Candidates from 12 crystals that contain copper are calculated one by one with RPA@r2SCAN in VASP until one has a formation energy of −1.168 eV/atom within 0.050 eV/atom. Prior to these calculations, the structures were relaxed with r2SCAN.

Known values of mean atomic mass for the candidates are given below.

```json
[
  {"candidate": "AlCu2W (P4/mmm)", "mean atomic mass (u)": 84.5},
  {"candidate": "HfCuN2 (P3m1)", "mean atomic mass (u)": 67.5},
  {"candidate": "ZnNiCu2 (P4/mmm)", "mean atomic mass (u)": 62.8},
  {"candidate": "MgCu3O4 (Pm-3m)", "mean atomic mass (u)": 34.9},
  {"candidate": "Cu2Mo (P6/mmm)", "mean atomic mass (u)": 74.3},
  {"candidate": "TiCu2 (P6/mmm)", "mean atomic mass (u)": 58.3},
  {"candidate": "CuSiSbS (R3m)", "mean atomic mass (u)": 61.4},
  {"candidate": "Cu3N (ReO3 type)", "mean atomic mass (u)": 51.2},
  {"candidate": "Nb3Co2Cu (P4/mmm)", "mean atomic mass (u)": 76.7},
  {"candidate": "Ni3CuO4 (Fmmm)", "mean atomic mass (u)": 38.0},
  {"candidate": "CuSiPS (R3m)", "mean atomic mass (u)": 38.7},
  {"candidate": "AlNi2Cu (P4/mmm)", "mean atomic mass (u)": 52.0}
]
```

Since earlier results for crystals that contain copper show that a higher mean atomic mass mostly goes with a higher formation energy, the choice follows this trend. The search begins with Nb3Co2Cu, with a formation energy of 0.036 eV/atom. Too high. The next candidate has a lower mean atomic mass: MgCu3O4, at 34.9 u, gives −1.175 eV/atom. This result is within tolerance of the target, so this is the crystal sought.